### Mean nearest-neighbour distance of ScZrVMn (Pmmm) as a function of shear strain between [100] and [010]

Target: a mean nearest-neighbour distance of 2.74 Å within 0.01 Å for ScZrVMn (Pmmm). Variable: shear strain between [100] and [010]. Calculations: PBEsol, GPAW 26.7.0. Only the settings 0, +2.25, +4.5 and +6.75 % are available for calculation.

At +4.5 %, the first run gives 2.71 Å. Since the value is too low and one run cannot show the direction, the next run is at 0 %. It gives 2.77 Å. The last two runs, joined by a straight line, put the target near +2.2 %. Run at +2.25 %, the closest available: 2.74 Å. That meets the target of 2.74 Å within the tolerance, so no further run is needed.

The runs, in order of execution:

```
strain (%)  mean nearest-neighbour distance (Å)
4.5                                        2.71
0                                          2.77
2.25                                       2.74
```